### Finding the strain along [0001] under uniaxial stress at which LiCrO2 (R-3m) reaches a chosen transverse strain

This part asks at which strain along [0001] under uniaxial stress the transverse strain of LiCrO2 (R-3m) comes to 0.32 %, with a tolerance of 0.03 %. To answer this, calculations were run with rigid-ion Morse in LAMMPS. Calculations can only be carried out at the following settings: -1.6, -0.8, +0.8 and +1.6 %.

At +0.8 %, the first calculation gives -0.14 %.

The current result is too low. From physics it is known that a crystal that is stretched in one direction usually shrinks across it. Following this, the next run used -1.6 % and gave 0.30 %. This meets the target of 0.32 % within the tolerance, and the search ends.